Which of 11 crystals of four elements has a band gap of 2.5 eV, within 0.1 eV? The band gap is calculated with PBEsol in GPAW, one candidate at a time. The structures were relaxed with a different method, PBE, before these calculations.

The known mean atomic masses of the candidates are listed below.

```
candidate   structure  mean atomic mass (u)
Ge6SnTe6Se         Cm                 99.93
CaSiGe2S5          Cm                 41.52
Ba2NbInO6      P4/mmm                 57.84
TiPd3Si3Ge         Pm                 65.50
HfTiPb2O6        Amm2                 73.68
InGeBiSe4       I-4m2                101.76
Li2SbH2Cl          Pm                 28.85
CeCu2SiGe        I4mm                 73.59
Sr2ZrTiO6        P4mm                 41.03
Si2GeSnO8         R3m                 31.29
LuYV2O8           I-4                 41.15
```

In crystals of four elements, as earlier results show, the band gap mostly falls as the mean atomic mass rises: a higher mean atomic mass goes with a smaller band gap. This guides the search. For a start, Si2GeSnO8 is taken. Its band gap is 3.0 eV. Too high. The search moves to a higher mean atomic mass and takes CaSiGe2S5 (41.52 u). Its result is 0.5 eV. Too low. The search moves to a lower mean atomic mass and takes Sr2ZrTiO6 (41.03 u). Its result is 2.5 eV. This crystal meets the target, which ends the search after three runs.